Our candidates are 12 crystals of space group P4/mmm. The goal is a density of 4.573 g/cm³, within 0.200 g/cm³. Each calculation uses TPSS in VASP and covers one crystal. We do not need to calculate the mean atomic mass. It is known for all candidates:

| candidate | mean atomic mass (u) |
|---|---|
| K2ZrWO6 | 44.9 |
| Ba2TaInO6 | 66.6 |
| Ba2TaGaO6 | 62.1 |
| In2SbAs | 106.6 |
| Sc5GaN6 | 31.5 |
| BaSrH4 | 38.2 |
| Mg2TeS | 52.1 |
| CaPbBi2 | 166.3 |
| Mn2CoPd | 68.8 |
| Ca2ZrPbO6 | 47.5 |
| Ba2TaAlO6 | 57.9 |
| Ca2TiPbO6 | 43.1 |

To choose, we use what earlier results show for crystals of space group P4/mmm. Those with a higher mean atomic mass mostly have a higher density as well.

The first candidate is K2ZrWO6. Its density comes out as 5.522 g/cm³. That is too high. So next we pick a crystal with a lower mean atomic mass: Sc5GaN6, at 31.5 u. It gives 4.663 g/cm³. This is the crystal we were looking for.